### Mean nearest-neighbour distance across crystals that contain silicon

Among 17 crystals that contain silicon, I searched for one with a mean nearest-neighbour distance of 2.284 Å, within 0.030 Å. The calculations used r2SCAN in VASP, one candidate per run.

Each candidate's mean atomic mass is already available. I list them below.

```
candidate            mean atomic mass (u)
VSi4C5 (R3m)                           22
CoRuSi4 (R-3m)                         45
Rh2SiGe (Pmc2_1)                       77
CoNi4PdSi12 (Cmmm)                     41
TiVSi2 (Cmmm)                          39
ZnInSiN3 (Cc)                          42
Si3As4 (Fd-3m)                         55
Ca3Al2Si2 (Immm)                       33
WSi2GeO8 (Pmmm)                        37
Si5Sn3C6 (R3m)                         41
TaW3Si7Ge (Cm)                         83
MnSiO3 (R-3)                           26
Ni2Ir5Si2Ge2 (P3m1)                   116
SiSn3 (P-4m2)                          96
TiTaVSi3 (Imm2)                        61
TaSiC2 (Pm)                            58
Hf5TiSi4 (P4/m)                       105
```

I went by a trend seen in earlier results for crystals that contain silicon. Those with a higher mean atomic mass mostly have a larger mean nearest-neighbour distance.

The search began with Rh2SiGe. That gives 2.429 Å. The result is above the target. I moved to a crystal with a lower mean atomic mass, TiTaVSi3 with 61 u. It comes out at 2.485 Å. TiTaVSi3 took the result further from the target. That shows the mean atomic mass is only a rough guide. Since the value lies above the target, we choose a lower mean atomic mass and calculate CoRuSi4 (45 u), which gives 2.304 Å. So this is the crystal that meets 2.284 Å.